# Finding the shear strain between [001] and [110] that gives C (diamond) a chosen maximum zone-centre phonon frequency without LO shift

At what shear strain between [001] and [110] does the maximum zone-centre phonon frequency without LO shift of C (diamond) come to 1327.5 cm⁻¹, give or take 4.0 cm⁻¹? This search answers the question with PET-OMAD-S calculations run in UPET 0.3.1. Runs are available at 0, +1.12, +2.25 and +3.38 % and at no other settings.

We begin at 0 % and obtain 1272.7 cm⁻¹. With the starting setting at the edge of what is available and its result below the target, the search can only proceed in one direction. It moves to +1.12 %, where the calculation returns 1295.8 cm⁻¹. At +2.25 %, the available setting closest to the linear estimate of +2.7 % from the last two runs, the result is 1325.5 cm⁻¹. With this result inside the tolerance, we stop after three runs.